We look for the pressure that brings the volume per atom of YS (rock salt) to 19.473 Å³ (tolerance 0.050 Å³), calculating with PET-OMAD-S in UPET. Runs are restricted to 0, 1.5, 3, 4.5 and 6 GPa, and no other settings can be requested.

At 3 GPa, the calculation gives 19.735 Å³.

Pressure lowers the volume per atom. With the value so far too high, the search continues at 6 GPa, which yields 19.230 Å³.

The last two runs, joined by a straight line, point to about 4.6 GPa. The closest setting we can use is 4.5 GPa, giving 19.475 Å³.

The result lies within the tolerance, and the search ends after three runs.